At which biaxial strain in the (100) plane does the strain normal to the plane of Hf2TiCrN4 (Pmm2) reach -1.512 %, within 0.200 %? Calculations with SevenNet-l3i5 in SevenNet 0.13.0 answer this. The available settings are -1.6, -0.8, +0.8 and +1.6 %, and no other values can be run.

The search begins with a run at -1.6 %, which gives 1.593 %. It is known that a crystal that is stretched in a plane usually gets thinner across it. Since the value so far is too high, this points the search toward -0.8 %, and that setting gives 0.795 %. From a straight line through the two latest points, the target should be near +1.51 %. At +1.6 %, the nearest possible setting, we get -1.571 %. The search is therefore complete after three runs, with the result within the tolerance.